### Identifying a crystal with a specified maximum zone-centre phonon frequency without LO shift among crystals of space group R3

The aim was to find which of 13 crystals of space group R3 has a maximum zone-centre phonon frequency without LO shift of 665 cm⁻¹, within 20 cm⁻¹. Candidates were calculated one after another using MACE-MPA-0 in MACE.

Previous calculations give the volume per atom of all candidates. They are summarised in the table that follows.

```
candidate    volume per atom (Å³)
MnSnS3                      21.97
LaAl2Ga5O12                 10.43
Mg2WGeO6                    11.70
Si5Ge2SnC4                  14.64
Mg6TeSeS4                   25.52
BaSrScNbO6                  14.05
LaYAl2O6                    12.04
Y2ScInO6                    13.69
Mg2ZrGeO6                   11.00
CaSc2SnO6                   12.86
ScAl2InSe6                  23.09
ZnCuGe2O6                    9.96
Y3Sc2In3O12                 13.53
```

The search is guided by a trend seen in earlier results for crystals of space group R3. In these, a larger volume per atom is mostly accompanied by a lower maximum zone-centre phonon frequency without LO shift.

We started with MnSnS3, which gave 268 cm⁻¹.

The last result fell short of the target. We therefore moved to a smaller volume per atom and calculated LaAl2Ga5O12 (10.43 Å³), obtaining 729 cm⁻¹.

A linear estimate based on the last two results points to a volume per atom of about 12.03 Å³. The next candidate was therefore LaYAl2O6, at 12.04 Å³, which gave 684 cm⁻¹.

It is therefore the crystal that was looked for. The search required three runs.